We want the volume per atom at which MgS (zinc blende) has a pressure of 2.0 GPa, to within 0.3 GPa, and we find it with r2SCAN+D3(BJ) calculations in the unnamed code. Only 20.777, 21.242, 21.678 and 22.361 Å³ are available as settings for the runs.

To begin with, a run at 21.242 Å³ gives 3.5 GPa. With the current value too high, we can use a simple physical fact. A smaller volume means a higher pressure. Following this, the search moves to 22.361 Å³ and obtains -0.1 GPa.

Drawing a straight line through the last two results puts the target near 21.71 Å³. We take 21.678 Å³, the closest setting on offer, and get 2.0 GPa. That is within the tolerance, so the search ends here after three runs.

Here is the full list of runs, set out in the order in which they were made.

| volume per atom (Å³) | pressure (GPa) |
|---|---|
| 21.242 | 3.5 |
| 22.361 | -0.1 |
| 21.678 | 2.0 |